**Control of Drude plasma energy in TaB2 (P6/mmm) by pressure**

The task is to find the pressure at which TaB2 (P6/mmm) has a Drude plasma energy of 9.123 eV, to within 0.007 eV. Calculations with PBE, run in Quantum ESPRESSO, are used for this. Calculations are available only at the following settings: 0, 2, 4 and 6 GPa.

The first run, at 0 GPa, gives 9.033 eV. Since the first run sat at the end of the available range and fell short of the target, the remaining candidates all lie on one side. 2 GPa is taken next and yields 9.083 eV. The last two results, joined by a straight line, meet the target at about 3.6 GPa. At 4 GPa, the available setting closest to this, the result is 9.123 eV. This meets the target of 9.123 eV within the tolerance. The search is complete.